Among 16 crystals of space group R-3m that contain tellurium, we look for one whose formation energy is -1.03 eV/atom, allowing 0.06 eV/atom. Each candidate's formation energy is calculated in turn using PBEsol in Quantum ESPRESSO 7.5. Each candidate has already had its mean nearest-neighbour distance calculated, and these earlier results are summarised below.

```
candidate  mean nearest-neighbour distance (Å)
Ca2TeSe                                   3.01
Ge2Pb3Te5                                 3.07
Ag2TeSe                                   2.75
LiYTe2                                    3.00
Mg2TeSe                                   2.81
Ge2TeSe                                   2.83
AgInTe2                                   2.94
MnNiTe2                                   2.68
GaHgTe2                                   2.91
Sn5Te4Se                                  3.09
Hg2TeSe                                   2.90
ZnPbTe2                                   2.95
Sn2TeS3                                   2.64
KScTe2                                    3.05
KLaTe2                                    3.28
YTlTe2                                    3.14
```

To decide which candidate to try, we rely on earlier results for crystals of space group R-3m that contain tellurium, in which those with a larger mean nearest-neighbour distance mostly have a lower formation energy.

The first candidate is AgInTe2, whose formation energy comes out at -0.17 eV/atom. The result is too high, so we pick YTlTe2, which has a larger mean nearest-neighbour distance of 3.14 Å. Its calculation gives -1.03 eV/atom. This is the crystal we were looking for, so the search ends here after two runs.